### Locating the biaxial strain in the (001) plane at which In2Pt (antifluorite) reached the desired density

Calculations with PBE in GPAW were made to find at which biaxial strain in the (001) plane the density of In2Pt (antifluorite) would come to 10.526 g/cm³, with a tolerance of 0.020 g/cm³. Calculations could be performed at -2, -1, 0, +1 and +2 %, and at these settings alone.

Starting at 0 %, the calculation gave 10.438 g/cm³.

The value obtained so far was too low. Since stretching a crystal usually lowers its density, the next run used −1 %, which gave 10.519 g/cm³. Since the value was within the tolerance, the search concluded, having required two runs in all.